## Searching crystals that contain oxygen for a chosen maximum instantaneous d-shell moment

We have 14 crystals that contain oxygen and want one whose maximum instantaneous d-shell moment is 1.34 μB, give or take 0.10 μB. The maximum instantaneous d-shell moment is calculated with w2dynamics at the PBEsol+DMFT level, one crystal at a time. Note for beginners: the structures were not relaxed with the same method. That step was done beforehand with r2SCAN. The calculations assume a paramagnet at 600 K. The table below lists the maximum lasting d-shell moment of each candidate, taken from earlier calculations.

| candidate | max. lasting moment of a d shell (μB) |
|---|---|
| Ba2Fe2Se2Cl2O (I4/mmm) | 3.9 |
| CaTiO3 (R-3) | 0.0 |
| Hf2ZnCuO6 (R3) | 0.9 |
| SrLaNb2O6 (I-42m) | 0.3 |
| Ba2HfNbO6 (Fm-3m) | 0.4 |
| SrCrO2 (P4/mmm) | 3.8 |
| Ta2NiO6 (Cmmm) | 1.9 |
| MnCdO3 (I4/mcm) | 2.9 |
| MgPd4O8 (R-3m) | 1.7 |
| BaPd3O4 (Cmmm) | 0.0 |
| CaVO3 (Pnma) | 0.4 |
| Mg2Ti3GaO8 (R-3m) | 0.5 |
| Ir3RuO8 (Immm) | 0.3 |
| BaCu3O4 (Cmmm) | 0.5 |

Among crystals that contain oxygen, a larger maximum lasting d-shell moment has mostly gone with a larger maximum instantaneous d-shell moment in earlier results, and this helps us decide what to try next.

First, MnCdO3: the calculation gives 3.13 μB.

Too high. Following the rule of thumb, we move to a smaller maximum lasting d-shell moment and try Mg2Ti3GaO8 (0.5 μB), which gives 1.35 μB.

The result is near enough to 1.34 μB, and this crystal is the one we wanted.